Which of these 10 crystals of space group P4/mcc comes to a lattice parameter a of 6.00 Å within 0.04 Å? Candidates are taken one at a time, with PBE calculations in GPAW. The mean atomic mass of every candidate is already known and is listed below.

```
candidate	mean atomic mass (u)
Hf4AlGa	135.11
Mn4CoP	51.61
SbTe4	126.43
TaS4	61.84
Nb4FeSi	75.93
NbTe4	120.66
CoW4P	137.54
Nb4CoP	76.92
TaTe4	138.27
TaSe4	99.37
```

For crystals of space group P4/mcc, earlier data show a larger lattice parameter a mostly accompanying a higher mean atomic mass. That trend informs which candidate comes next.

A first run on TaS4 returns a lattice parameter a of 5.56 Å.

The value falls short, so we pick TaSe4, with a higher mean atomic mass of 99.37 u. Result: 5.99 Å.

That matches the target of 6.00 Å. Search closed after two runs.